**The share of Si replaced by Ge at which Si (diamond) attains a prescribed transverse speed of sound**

This section determines, by calculation with PBEsol in GPAW 26.7.0, the share of Si replaced by Ge that gives Si (diamond) a transverse speed of sound of 4.3 km/s to within 0.1 km/s. At settings other than 0, 25, 62.5, 87.5 and 100 %, no runs could be done.

At 62.5 %, the first calculation yields 3.6 km/s.
As the value is too low and its dependence on the setting is not yet known, a second calculation is performed at 25 %. It yields 4.3 km/s.
This result is close enough to the target of 4.3 km/s, so the search stops here, after two runs in total.